# Finding the share of Se replaced by Te that gives Cd2SeS (P3m1) a chosen lattice parameter a

We seek the share of Se replaced by Te at which Cd2SeS (P3m1) has a lattice parameter a of 4.416 Å, to within 0.007 Å, and we use PBE in GPAW to find it. The calculations cover only the settings 0, 33.3, 66.7 and 100 %.

The search opens with a run at 0 %. It yields 4.279 Å. An extreme setting starts the search, and its result falls short of the target. This leaves candidates on one side only. Among them, 66.7 % comes next and gives 4.372 Å.

Drawing a straight line through the last two results, we expect the target at about 98 %. The nearest setting we can use is 100 %, which yields 4.420 Å. This lies within the tolerance, and the search ends after three runs.

The following table lists every run described above, in the order in which it was made.

```
share replaced (%)  a (Å)
0                   4.279
66.7                4.372
100                 4.420
```